Which of the films that contain tin had the wanted ionisation energy

We looked among 14 films that contain tin for one whose ionisation energy came to 4.36 eV, within 0.10 eV, calculating one candidate after another with r2SCAN in the unnamed code. The mean nearest-neighbour distance of the candidates had been calculated before, and the values appear in the table below.

```json
[
  {"candidate": "CdSn4Se5(100)", "crystal structure": "I4/m", "film": "14.0 Å", "mean nearest-neighbour distance (Å)": 2.74},
  {"candidate": "Sn3N4(0001)", "crystal structure": "P6_3/m", "film": "6.9 Å", "mean nearest-neighbour distance (Å)": 1.99},
  {"candidate": "CdSnO3(11-20)", "crystal structure": "R3c", "film": "5.5 Å", "mean nearest-neighbour distance (Å)": 2.05},
  {"candidate": "Sn2SeS(11-20)", "crystal structure": "R-3m", "film": "4.2 Å", "mean nearest-neighbour distance (Å)": 2.66},
  {"candidate": "HfSnO4(110)", "crystal structure": "I4_1/amd", "film": "9.6 Å", "mean nearest-neighbour distance (Å)": 1.98},
  {"candidate": "Mg2SnS3(010)", "crystal structure": "Immm", "film": "11.0 Å", "mean nearest-neighbour distance (Å)": 2.58},
  {"candidate": "Sn3TeSe3S2(110)", "crystal structure": "–", "film": "8 Å, Te at the surface", "mean nearest-neighbour distance (Å)": 2.60},
  {"candidate": "CaSnO3(11-20)", "crystal structure": "R-3", "film": "8.3 Å", "mean nearest-neighbour distance (Å)": 2.07},
  {"candidate": "Sr2ZrSnO6(100)", "crystal structure": "P4/mbm", "film": "11.6 Å", "mean nearest-neighbour distance (Å)": 2.12},
  {"candidate": "Ag2SnSeS2(100)", "crystal structure": "Cmc2_1", "film": "6.1 Å", "mean nearest-neighbour distance (Å)": 2.43},
  {"candidate": "Cs2SnCl6(111)", "crystal structure": "Fm-3m", "film": "6.2 Å", "mean nearest-neighbour distance (Å)": 2.71},
  {"candidate": "Sr2SnO4(110)", "crystal structure": "Cmce", "film": "13.0 Å", "mean nearest-neighbour distance (Å)": 2.14},
  {"candidate": "SrSnS3(010)", "crystal structure": "Pnma", "film": "7.7 Å", "mean nearest-neighbour distance (Å)": 2.51},
  {"candidate": "Ge2Sn3C(11-20)", "crystal structure": "P3m1", "film": "4.1 Å", "mean nearest-neighbour distance (Å)": 2.35}
]
```

Previous calculations on films that contain tin had shown a tendency for the ionisation energy to be lower when the mean nearest-neighbour distance was larger. That tendency guided which candidate came next.

1. The calculation for SrSnS3(010), the first candidate, gave 5.84 eV.
2. Since the value was above the target, CdSn4Se5(100) was tried next, with a larger mean nearest-neighbour distance of 2.74 Å. The result was 4.33 eV.

With that result, the search had found its crystal after two runs.